This section determines the biaxial strain in the (110) plane for which the mean nearest-neighbour distance of Ga5Sb4As (I-4m2) is 2.6622 Å within 0.0020 Å. All runs use PBE in VASP. Runs are available at -1, 0, +1 and +2 % and at no intermediate or further settings.

The first run, at 0 %, gives 2.6412 Å.

Because stretching a crystal usually moves its atoms apart, a value that is too low indicates which side to search. The next setting was +2 %, and the result was 2.6615 Å.

This is sufficiently close to the target of 2.6622 Å, so the search ends after two runs.